Searching among films with (11-20) faces for a target surface energy

The question here is which of 10 films with (11-20) faces has a surface energy of 0.51 J/m², within 0.02 J/m². The surface energy is calculated for one candidate at a time with PET-OMAD-S+D3(BJ) in UPET 0.3.1. Values of the mean nearest-neighbour distance, known from earlier calculations, are collected below for all candidates.

| candidate | crystal structure | film | mean nearest-neighbour distance (Å) |
|---|---|---|---|
| GaP(11-20) | wurtzite | 7.7 Å | 2.31 |
| Al3As2P(11-20) | P3m1 | 4.0 Å | 2.36 |
| Mg5SeS4(11-20) | R3m | 6.0 Å | 2.39 |
| Zn4CdTe2Se3(11-20) | R3m | 6.2 Å | 2.46 |
| Cd5SeS4(11-20) | R3m | 4.2 Å | 2.45 |
| Al2GaAs3(11-20) | P3m1 | 4.0 Å | 2.40 |
| Zn2SeS(11-20) | P3m1 | 5.8 Å | 2.29 |
| MgTe(11-20) | wurtzite | 11.5 Å | 2.73 |
| Al2CS(11-20) | R3m | 10.4 Å | 2.00 |
| Ga4InSb5(11-20) | R3m | 8.8 Å | 2.64 |

Within films with (11-20) faces, earlier results show that the surface energy is mostly lower where the mean nearest-neighbour distance is larger. This tendency guides the selection.

The first candidate is Mg5SeS4(11-20), with a surface energy of 0.82 J/m². Since the value is too high, a crystal with a larger mean nearest-neighbour distance is chosen next. This is Ga4InSb5(11-20), with 2.64 Å, and it gives 0.73 J/m². Too high a result points to a larger mean nearest-neighbour distance, and MgTe(11-20), at 2.73 Å, is calculated next, yielding 0.52 J/m². Since the result is close enough to the target of 0.51 J/m², this is the crystal sought, found after three runs.